# Search among crystals with the cubic perovskite structure for a target lattice parameter a

This section describes a search among 11 crystals with the cubic perovskite structure for a lattice parameter a of 4.234 Å, with a tolerance of 0.060 Å. Calculations are performed with PBE in VASP 6.6.1, one candidate at a time. The following table gives the known mean atomic mass of every candidate.

| candidate | mean atomic mass (u) |
|---|---|
| BaAgF3 | 60.44 |
| CsCrBr3 | 84.92 |
| MgZnTe3 | 94.50 |
| TiSnTe3 | 109.88 |
| CrPtSe3 | 96.80 |
| FeBiSe3 | 100.35 |
| BeGaH3 | 16.35 |
| HfWF3 | 83.86 |
| LiWS3 | 57.39 |
| SmBiH3 | 72.47 |
| LaHfSb3 | 136.54 |

Among crystals with the cubic perovskite structure, earlier results show that the lattice parameter a is mostly larger where the mean atomic mass is higher. The candidates are chosen with this in mind.

For TiSnTe3, the first candidate, the calculated lattice parameter a is 5.652 Å. A lower mean atomic mass is sought in the next candidate because the last result lies above the target. This leads to BaAgF3, with 60.44 u, which gives 4.569 Å. Drawing a straight line through the last two points, the target should sit near a mean atomic mass of 45.15 u. LiWS3 is nearest among those left, with 57.39 u, and comes out at 4.252 Å. This is within the tolerance around the target of 4.234 Å, so this crystal is the one sought. The search is ended after three runs.